Screening crystals of four elements for a target minimum direct gap

Calculations with PBE0@PBE in GPAW are run on 10 crystals of four elements in turn. The aim is a minimum direct gap of 2.3 eV. The tolerance is 0.1 eV. Structure relaxation was done in a separate step with PBE+D3(BJ).

The mean atomic mass of every candidate is already known and is listed below.

| candidate | mean atomic mass (u) |
|---|---|
| ZrHf3Se2S6 (Cm) | 81 |
| BiAsTeSe2 (R3m) | 114 |
| GaB3PN3 (Cm) | 22 |
| AlB3P2N2 (Imm2) | 19 |
| InAuP2O6 (C2) | 47 |
| Bi2TeSeS (R3m) | 131 |
| GaBAsN (P-6m2) | 42 |
| Al2GaB3N6 (Cm) | 20 |
| RbNaCl2O8 (R3m) | 26 |
| CaMgPI (R3m) | 56 |

Among crystals of four elements, a higher mean atomic mass mostly goes with a smaller minimum direct gap. The search uses this to choose the next candidate. The first candidate is Bi2TeSeS. Its minimum direct gap comes out as 0.8 eV. Since the value is too low, the next crystal needs a lower mean atomic mass. BiAsTeSe2 has a mean atomic mass of 114 u. Its calculated value is 1.2 eV. Fitting a straight line to the last two results gives a mean atomic mass of about 67 u. Of the candidates left, CaMgPI is closest, with 56 u. It yields 4.0 eV. A linear estimate from the last two results points to a mean atomic mass of about 91 u. The closest remaining candidate is ZrHf3Se2S6, with 81 u. Its result is 2.0 eV. Search outcome: no match. The wanted crystal should have a mean atomic mass between 56 u and 81 u, according to the results and the rule that guided the search. The remaining candidates all lie outside this range. Of the crystals computed, ZrHf3Se2S6 came closest, with 2.0 eV.